Search among crystals of two elements for a given transverse speed of sound

Which of 11 crystals of two elements has a transverse speed of sound within 0.1 km/s of 3.1 km/s? Candidates are calculated one by one with PET-OMAD-S in UPET 0.3.1.

The following values of the mean nearest-neighbour distance come from earlier calculations on the candidates.

| candidate | structure | mean nearest-neighbour distance (Å) |
|---|---|---|
| AuPd3 | Cu3Au type | 2.776 |
| TiRh3 | Cu3Au type | 2.685 |
| HfAu | P4/nmm | 2.827 |
| P2Se | I4_1/amd | 2.465 |
| VW3 | Cmmm | 2.646 |
| PbCl2 | Pnma | 2.853 |
| BeF2 | P3_121 | 1.553 |
| Al3Ir | Pmm2 | 2.650 |
| Sn4S5 | I4/m | 2.701 |
| YZn5 | P6/mmm | 2.629 |
| NiW3 | Cu3Au type | 2.732 |

The candidates are crystals of two elements. For such crystals of two elements, earlier results link a larger mean nearest-neighbour distance with a lower transverse speed of sound in most cases. The choice relies on this link. For the first candidate, PbCl2, the transverse speed of sound comes out as 1.3 km/s. The result is too low, so the next candidate has a smaller mean nearest-neighbour distance: BeF2, at 1.553 Å. It gives 3.1 km/s. The value falls inside the tolerance. This is the crystal the search was for.